## Share of C replaced by Si and the mean nearest-neighbour distance of C (diamond)

Calculations with MEAM in LAMMPS show at which share of C replaced by Si the mean nearest-neighbour distance of C (diamond) comes to 1.8688 Å, within 0.0400 Å. The available settings are 0, 50, 75 and 100 %. No others can be used.

We start at 75 %. The result is 2.0958 Å.

This value is too high. With only one run, the direction is open. A second run at 0 % gives 1.5400 Å.

By a linear estimate from the last two runs, the target lies near 44 %. The closest setting is 50 %. Its result is 1.8877 Å.

This matches the target within the tolerance, so the search ends after three runs.